Among 8 crystals that contain lead, we look for one with a band gap within 0.1 eV of 2.2 eV. Calculations with LDA in FLEUR are run for one candidate at a time. All crystal structures had first been relaxed with PBE, and the calculations start from these. Each candidate's mean atomic mass is already available, as the table shows.

```
candidate	mean atomic mass (u)
SnPb4Te2SeS2 (Imm2)	134.58
ZnPbTe2 (P6_3mc)	131.94
SnPbO3 (R32)	74.78
Ca4Au2PbBi (R-3m)	121.30
PtRhPb4 (I422)	187.80
ZrSnPb2O6 (P4/mmm)	72.03
ScNbPb2O6 (Amm2)	64.83
HgPbS2 (P-4m2)	117.98
```

The choice is guided by earlier results for crystals that contain lead, in which a higher mean atomic mass mostly comes with a smaller band gap.

First, Ca4Au2PbBi is calculated. The result is 0.0 eV. Since the value is too low, we choose ZrSnPb2O6, whose mean atomic mass is lower, at 72.03 u. Its result is 2.1 eV. No further crystals need to be checked, since this one is within the tolerance of the target.